Here is how I found the share of Zn replaced by Hg at which ZnCdTe2 (I-42d) has a mean nearest-neighbour distance of 2.686 Å, to within 0.004 Å. All runs were done with PBEsol in VASP 6.6.1. The settings open to us are 0, 25, 50, 75 and 100 %, and no other values can be run.

The first setting was 0 %, with a result of 2.676 Å.

Since the starting run sat at the extreme end of the range and its result was already too low, the search could only move the other way. I tried 50 % next and got 2.703 Å.

Drawing a straight line through the last two results puts the target at roughly 19 %. The closest setting I could use was 25 %, and there the result was 2.687 Å.

Since this lies within the tolerance, the search was complete after three runs.